The mean nearest-neighbour distance of Si5GeN8 (R-3m) is to be brought to 1.8101 Å, within 0.0010 Å, by choosing the pressure. PET-OMAD-S calculations in UPET are used. The possible settings are 0, 3, 6, 9 and 12 GPa. Values between them were not calculated.

The first run, at 9 GPa, gives 1.7988 Å.
The last result was too low. In general, pressure usually brings the atoms closer together. This led to 3 GPa as the next setting, with a result of 1.8106 Å.
The value is within the tolerance of the target, so the search stopped.